## Finding the pressure that gives Si2GeO6 (C222) the wanted lattice parameter a

The question was at which pressure the lattice parameter a of Si2GeO6 (C222) reached 5.091 Å, within 0.005 Å. I answered it with calculations using PBE in VASP. The calculations could only be run at 0, 2, 4, 6 and 8 GPa.

Starting at 0 GPa, I got 5.167 Å. Since pressure usually shortens the lattice parameters and the current value was too high, the next run went to 2 GPa. That run gave 5.142 Å. Drawing a straight line through the last two results put the target at roughly 6.1 GPa, so I ran the closest available setting, 6 GPa. It gave 5.093 Å. That was within the tolerance of the target, so the search stopped there.